We determine the strain along [110] under uniaxial stress at which ZrO2 (P4_2/nmc) attains a volume per atom of 11.138 Å³ to within 0.008 Å³, using PBEsol in Quantum ESPRESSO 7.5. Runs can be carried out only at -0.75, 0, +0.75 and +1.5 %, with no intermediate settings.

At 0 %, the initial calculation yields 11.091 Å³. The value obtained so far is too low. It is known that stretching a crystal usually gives it more volume, so the search moves to +0.75 % and obtains 11.142 Å³. This value falls inside the tolerance, which concludes the search.